A series of LDA calculations with CP2K 2026.2 was used to identify the biaxial strain in the (11-20) plane at which the volume per atom of IClO (R-3) comes to 24.030 Å³, within 0.030 Å³. Calculations are available only at the following settings: -0.8, 0, +0.8 and +1.6 %.

The first setting, 0 %, gives a value of 24.207 Å³.

Because stretching a crystal usually gives it more volume, a value that is too high indicates on which side the target lies. The next run was therefore made at −0.8 % and yielded 24.033 Å³.

With the target of 24.030 Å³ reproduced within the tolerance, the search is complete.